**Target minimum direct gap of Si (diamond): search over the thickness of a hydrogen-capped film with (001) faces**

We search for the thickness of a hydrogen-capped film with (001) faces that gives Si (diamond) a minimum direct gap of 1.9 eV within 0.1 eV. The minimum direct gap is calculated with WC in Quantum ESPRESSO. Structure relaxation had been done separately with PBEsol. Only the settings 5.4, 6.8, 8.2 and 9.5 Å are available for calculation.

A first calculation at 8.2 Å gives 1.4 eV. This value is too low. One run does not show which way to move, so a second run is made at 5.4 Å. It gives 1.9 eV. The target is met within the tolerance. The search ends with this run.